## Thickness of a film with (10-10) faces as a control on the density of states near the Fermi level of Ti3Al2Mo (P-3m1)

We ask at which thickness of a film with (10-10) faces the density of states near the Fermi level of Ti3Al2Mo (P-3m1) reaches 0.64 states/eV per atom, within 0.02 states/eV per atom, and answer this with calculations using r2SCAN in the unnamed code. Only the settings 3.9, 7.7, 11.6 and 15.4 Å enter the calculations, so the answer must come from among them.

We begin at 7.7 Å and obtain 0.83 states/eV per atom. This is too high, and a single run does not show which way to go, so a second run follows at 15.4 Å. It gives 0.59 states/eV per atom. Since the runs at 7.7 Å and 15.4 Å bracket the target, we try 11.6 Å, which lies between them, and obtain 0.65 states/eV per atom. The value now falls within the tolerance, which ends the search after three runs.